With TASK in GPAW 26.7.0, the effective hole mass of 10 crystals of three elements is calculated in turn to find one within 0.04 mₑ of 0.84 mₑ. The crystal structures come from an earlier relaxation with HSE06. The minimum direct gap of the candidates, taken from earlier calculations, is listed below.

```
candidate	minimum direct gap (eV)
BaZrN2 (P4/nmm)	1.91
BaSr3O4 (Pm-3m)	3.97
Ca2SnO4 (I4/mmm)	5.34
Ca5TeSe4 (I4/m)	3.71
Sr3PbO4 (Pm-3m)	2.47
GaCuTe2 (I-42d)	1.08
ScInS2 (R3m)	2.16
NaAsSe2 (R3m)	1.93
Ca2HfO4 (I4/mmm)	5.19
YInS2 (R3m)	2.90
```

In earlier results for crystals of three elements, minimum direct gap and effective hole mass mostly rise together, a larger minimum direct gap coming with a larger effective hole mass. The next candidate is chosen accordingly.

1. Calculated first, BaSr3O4 gives 0.94 mₑ.
2. The value is too high, so YInS2 is tried next for its smaller minimum direct gap of 2.90 eV. It gives 0.37 mₑ.
3. A linear estimate from the last two results points to a minimum direct gap of about 3.78 eV. The nearest remaining candidate is Ca5TeSe4, at 3.71 eV, which gives 0.49 mₑ.

No untried candidate has a minimum direct gap between 3.71 eV and 3.97 eV, the range indicated by the results and the search rule. The search therefore ends without a hit. Of the crystals tried, BaSr3O4 came closest, at 0.94 mₑ.